The lattice parameter a of crystals with the rock-salt structure and the search for a set value

We have 11 crystals with the rock-salt structure. We want one whose lattice parameter a is 4.3219 Å, give or take 0.0800 Å. The lattice parameter a comes from WC calculations in GPAW, one crystal after another. We already have the mean atomic mass for all candidates. They are listed here.

| candidate | mean atomic mass (u) |
|---|---|
| MnN | 34 |
| InN | 64 |
| NbN | 53 |
| PdTe | 117 |
| BaS | 85 |
| YHg | 145 |
| ScN | 29 |
| AlN | 20 |
| GeC | 42 |
| HgTe | 164 |
| SnN | 66 |

In crystals with the rock-salt structure, mean atomic mass and lattice parameter a mostly rise together: a higher mean atomic mass goes with a larger lattice parameter a. Earlier results show this, and we use it here.

For AlN, the first candidate, the lattice parameter a is 4.0547 Å. Since the result is too low, we choose a crystal with a higher mean atomic mass. This is MnN, at 34 u. Its result is 4.0635 Å. Too low. We move to a higher mean atomic mass and pick NbN, whose mean atomic mass is 53 u. This gives 4.3777 Å. So the search ends with this crystal, close enough to 4.3219 Å.